PBE calculations in SIESTA 5.4.2 are used to find the biaxial strain in the (100) plane that gives Ba3Al2Si2 (Immm) a density of 3.81 g/cm³. A result within 0.02 g/cm³ counts as a match. Runs are available only at -3, -1.5, 0, +1.5 and +3 %.

The first run, at 0 %, gives 3.92 g/cm³. The last result was too high. The choice of the next setting follows from the fact that stretching a crystal usually lowers its density. That setting is +3 %. It yields 3.73 g/cm³.

By a straight line through the last two results, the target lies at about +1.7 %. +1.5 % is the nearest setting that can be used. It gives 3.82 g/cm³. That is within the allowed distance from 3.81 g/cm³. The search is complete.